Which of 17 crystals of space group P3m1 that contain carbon has a formation energy of 0.80 eV/atom, within 0.05 eV/atom? We calculate the formation energy one candidate at a time with MACE-MPA-0 in MACE 0.3.16. Here is the volume per atom of each candidate, as found in earlier calculations.

| candidate | volume per atom (Å³) |
|---|---|
| Si5PbC6 | 11.8 |
| TaNbVC3 | 10.6 |
| ZrSiSnC | 17.2 |
| HfW5CN5 | 10.4 |
| Ge2SnC3 | 14.0 |
| TiNb2WC4 | 12.7 |
| ZrTaC | 15.1 |
| Si5C | 17.0 |
| NbV5C3N3 | 9.3 |
| HfSi5Ge3C3 | 15.0 |
| NbSi3Ge2C2 | 14.5 |
| WMoSiC | 12.5 |
| Ge2Sn2Pb3C3 | 22.2 |
| Ta2NbVC2N2 | 10.8 |
| TaWMoC3 | 10.7 |
| TaRuCN | 11.1 |
| VMoSiC | 12.0 |

In earlier results for crystals of space group P3m1 that contain carbon, volume per atom and formation energy mostly rise together: a larger volume per atom tends to mean a higher formation energy.

The search begins with TaWMoC3, which gives -0.11 eV/atom. With the result below the target, the next choice is Si5C, which has a larger volume per atom of 17.0 Å³. Its result is 0.25 eV/atom. We need to go up, so we try a larger volume per atom: Ge2Sn2Pb3C3 at 22.2 Å³, which gives 0.82 eV/atom. This is close enough, so the search ends with this crystal after three runs.